## Searching crystals that contain antimony for a wanted band gap

We have 10 crystals that contain antimony. We want one whose band gap is 0.597 eV, give or take 0.060 eV. The band gap comes from MS2 calculations in VASP, one crystal after another. The structures used here come from an earlier relaxation with PBEsol. Each candidate has a known mean atomic mass, as follows:

| candidate | structure | mean atomic mass (u) |
|---|---|---|
| Al2SbAs | P3m1 | 62.66 |
| Sn2Sb2Te5 | C2/m | 124.33 |
| NbVFe2Sb2 | P-4m2 | 83.18 |
| SrZn2Sb2 | P-3m1 | 92.38 |
| InAuSb2 | P3m1 | 138.83 |
| MgVSbO6 | Cm | 32.56 |
| In2SbAs | R3m | 106.58 |
| AlIn2Sb3 | I-4m2 | 103.65 |
| Sb2Se5 | Fdd2 | 91.20 |
| Al4SbAs3 | I-42m | 56.81 |

Earlier results for crystals that contain antimony give a useful rule. A higher mean atomic mass mostly comes with a smaller band gap. So the mean atomic mass guides the choice.

The search begins with SrZn2Sb2, which gives 0.000 eV. Since the result is too low, we choose a crystal with a lower mean atomic mass. This is Al2SbAs, at 62.66 u. Its result is 0.857 eV. A straight line through the last two results reaches the target at a mean atomic mass near 71.68 u. The closest candidate still left is NbVFe2Sb2 (83.18 u), which gives 0.630 eV. So the search ends with this crystal, close enough to 0.597 eV.